The task is to find the strain along [110] under uniaxial stress at which Ni3Pt (Cu3Au type) has a volume per atom of 11.787 Å³, to within 0.010 Å³. The calculations use PBEsol in Quantum ESPRESSO. Only the following settings are available for runs: -1.5, 0, +1.5 and +3 %.

A first calculation at 0 % yields 11.655 Å³. At this stage the value is too low. Physics helps with the next step: stretching a crystal usually gives it more volume. We therefore choose +1.5 %, which gives 11.724 Å³. A straight line through the last two runs reaches the target at about +2.9 %. The nearest available setting is +3 %, which gives 11.786 Å³. The value falls within the tolerance, so no further runs are needed. In all, the search took three runs.

Here is the full list of runs from this exercise, kept in the order of calculation.

```
strain (%)  volume per atom (Å³)
0                         11.655
1.5                       11.724
3                         11.786
```